Sought among 11 crystals that contain sulfur: a density of 4.849 g/cm³, within 0.200 g/cm³. Candidates are calculated one at a time with PBE in VASP.

Candidates and their known mean atomic mass:

```
candidate	structure	mean atomic mass (u)
BeCd3S4	P4mm	59.3
Na5RuSO2	P4/mmm	31.1
NbWS4	P-43m	67.5
SiSnSeS2	P4/nmm	58.0
Li2Zn3S	P6/mmm	40.3
ZnCd2Te2S	Pmm2	96.2
BaS	P4/nmm	84.7
TaVTl6S8	P-43m	107.2
ScInS3	P6/mmm	51.2
LiS3	P4mm	25.8
Be7S	P1	11.9
```

In earlier results for crystals that contain sulfur, mean atomic masses and densities mostly rise together: a higher mean atomic mass usually means a higher density. This guides the choice.

The first candidate, SiSnSeS2, gives 4.393 g/cm³. Below the target, so a higher mean atomic mass is tried next. NbWS4, at 67.5 u, gives 4.690 g/cm³. Match found after two runs: this crystal meets 4.849 g/cm³ within tolerance.